Looking for the right work function among films that contain selenium

Out of 10 films that contain selenium, which one comes to a work function of 4.993 eV, within 0.040 eV? We check the candidates one after another with PBEsol in GPAW 26.7.0. The table below collects the mean nearest-neighbour distance of each candidate, taken from earlier calculations.

```
candidate        crystal structure                     film  mean nearest-neighbour distance (Å)
PdSe2(100)                    Pa-3                    6.2 Å                                2.464
Pb6SeS5(010)                  C2/m                   18.9 Å                                2.835
Pt2Te3Se(010)                   Cm                    6.0 Å                                2.556
Pb2SeS(11-20)                 R-3m                    6.4 Å                                2.889
V5Se2O8(100)                     –  11 Å, Se at the surface                                1.918
ScSe(001)                rock salt                   13.5 Å                                2.648
CdSe(110)                rock salt                    9.9 Å                                2.724
PtTeSe(11-20)                 P3m1                    5.9 Å                                2.510
MnZnSe2(10-10)               P-3m1                    9.8 Å                                2.604
SnPb2Se3(11-20)              P-3m1                    6.4 Å                                2.883
```

The choice is guided by a pattern seen earlier in films that contain selenium. Those whose mean nearest-neighbour distance is larger mostly have a smaller work function.

1. Our first calculation, for PtTeSe(11-20), gives 5.085 eV.
2. The value lies above the target. A crystal with a larger mean nearest-neighbour distance should help, so MnZnSe2(10-10) (2.604 Å) is next, giving 4.994 eV.

That settles it: this crystal is the one we were after.